We searched among 11 crystals of space group Pm for one with a longitudinal speed of sound of 4.149 km/s, within 0.090 km/s, calculating the longitudinal speed of sound with SevenNet-l3i5 in SevenNet 0.13.0 for one candidate at a time. Earlier calculations provide the volume per atom for each candidate, and these values are collected in the following table.

```
candidate      volume per atom (Å³)
Al2GaIn5Sb5P3                 30.12
AlGa3PN3                      13.32
HfTiRu2N2                     12.34
Ta2Nb4HgSn                    18.91
Al4PN3                        12.52
In2AsP                        28.03
Zr2CoCu                       17.06
Ta3Al3N8                      13.59
Fe2Te3S                       19.60
CoNiCuGe2                     13.00
NiPt4WMoSi5                   14.85
```

For crystals of space group Pm, a larger volume per atom has mostly been found alongside a lower longitudinal speed of sound in earlier results, which informed the order in which candidates were examined.

1. We began with Al2GaIn5Sb5P3, for which the calculation yields 3.879 km/s.
2. The value falls short of the target, and we therefore selected Fe2Te3S, whose volume per atom of 19.60 Å³ is smaller. Its calculation gives 4.242 km/s.
3. This is above the target, so we turned to a crystal with a larger volume per atom, namely In2AsP (28.03 Å³), which gives 4.203 km/s.

The search concludes with In2AsP, whose value of 4.203 km/s lies within the tolerance, after three runs.